# A formation energy to order: picking from crystals that contain antimony

One by one, 12 crystals that contain antimony can be calculated with AM05 in Quantum ESPRESSO 7.5. The question is which of them has a formation energy of -0.8711 eV/atom, within 0.0400 eV/atom. We already have the mean atomic mass of each crystal, as listed here.

| candidate | structure | mean atomic mass (u) |
|---|---|---|
| AlGaIn2Sb3As | Amm2 | 95.82 |
| VRuSb | half-Heusler | 91.26 |
| BaLiSb | P-6m2 | 88.68 |
| Ca2SbI | P3m1 | 82.20 |
| In3Sb2As | I-4m2 | 110.48 |
| AlGaInSb3 | P3m1 | 96.13 |
| Ta3Sb | Pm-3n | 166.15 |
| Ta6AuSb | Pm-3 | 175.55 |
| Ir2Sb | antifluorite | 168.73 |
| VOsSb | half-Heusler | 120.98 |
| VFeSb | half-Heusler | 76.18 |
| LiScRhSb | F-43m | 69.14 |

Within crystals that contain antimony, earlier results link a higher mean atomic mass to a higher formation energy in most cases. That link steers the choice.

1. First up is In3Sb2As, which gives -0.1172 eV/atom.
2. The result lies above the target. We move to a crystal with a lower mean atomic mass, LiScRhSb (69.14 u), and get -0.8639 eV/atom.

This crystal meets the target, and the search stops here.